# Finding the pressure that gives Na (bcc) a chosen change in volume per atom

Calculations with PBEsol in Quantum ESPRESSO are used to answer one question: at which pressure does Na (bcc) reach a change in volume per atom of -16.049 %, within 1.000 %? Runs can only be made at 2, 4, 6 and 8 GPa.

Our first run is at 8 GPa. It yields -36.016 %. The opening run, at one extreme of the settings, fell short of the target. Because of this, only settings on one side are left. We try 6 GPa next and obtain -31.578 %. The change helped, yet the target is still ahead. The next run, at 4 GPa, yields -25.585 %. A linear estimate from the last two runs puts the target at about 0.8 GPa. The closest setting we can use is 2 GPa, and it gives -16.665 %. We are now within the tolerance, and the search is complete.